### Searching films with (11-20) faces for a target ionisation energy

Among 10 films with (11-20) faces, we look for one whose ionisation energy equals 7.01 eV to within 0.07 eV. The ionisation energy is calculated with LDA in Quantum ESPRESSO 7.5, one candidate after another. The starting point for these calculations was a set of structures already relaxed with PBE.

From earlier calculations we already know the band gap of each candidate, as listed in the following table.

| candidate | crystal structure | film | band gap (eV) |
|---|---|---|---|
| Li4SeS(11-20) | R-3m | 10.4 Å | 2.98 |
| BN(11-20) | wurtzite | 12.8 Å | 3.92 |
| AlInAsP(11-20) | P3m1 | 10.3 Å | 1.06 |
| LaYO3(11-20) | P3m1 | 7.6 Å | 2.89 |
| BaSrF4(11-20) | R-3m | 8.6 Å | 5.59 |
| Hg2TeSe(11-20) | P3m1 | 9.1 Å | 0.63 |
| LiNbO3(11-20) | R3c | 10.4 Å | 3.09 |
| MgBeO2(11-20) | P3m1 | 6.1 Å | 3.51 |
| ZnO(11-20) | wurtzite | 8.2 Å | 1.28 |
| Cd2TeS(11-20) | – | 8 Å, Te at the surface | 1.64 |

Among films with (11-20) faces, a larger band gap has mostly gone together with a higher ionisation energy in earlier results. We use this trend to decide which candidate to try next. Our first choice is Cd2TeS(11-20), for which we obtain 5.87 eV. Since the value is too low, the search turns to a larger band gap, choosing BN(11-20) (3.92 eV). It gives 7.03 eV. Since this is within the tolerance of the target, this crystal is the one we were looking for.